Search over strain along [001] under uniaxial stress for a target uniaxial stress in Mg3Al2N4 (C2/c)

Search log for Mg3Al2N4 (C2/c): which strain along [001] under uniaxial stress gives a uniaxial stress of -3.44 GPa, with a tolerance of 0.40 GPa? Each point is a PBE+D3(BJ) calculation in VASP. Of all possible settings, only -3, -1.5, +1.5 and +3 % can be used in a run.

Run 1, at +1.5 %, comes out at 2.04 GPa. Current result is too high, and more stretching needs more tensile stress. That points to -1.5 %, which comes out at -1.88 GPa. From the last two runs, a linear estimate gives roughly -2.7 %. The closest setting that can be run is -3 %, and it yields -3.50 GPa. That is within tolerance, so the search stops here.